We want to find the biaxial strain in the (001) plane at which GaB5P6 (Cm) has a mean nearest-neighbour distance of 1.9886 Å, to within 0.0010 Å. The calculations use PBE in VASP. Only the settings -0.75, 0, +0.75 and +1.5 % can actually be computed here.

At 0 %, the first result is 1.9973 Å.
So far the result is too high. We know that stretching a crystal usually moves its atoms apart. That points us to −0.75 %, and this run gives 1.9883 Å.
The run at −0.75 % gives 1.9883 Å, close enough to 1.9886 Å, and we stop after two runs.
An interpolation between the runs puts the exact 1.9886 Å at about −0.725 %.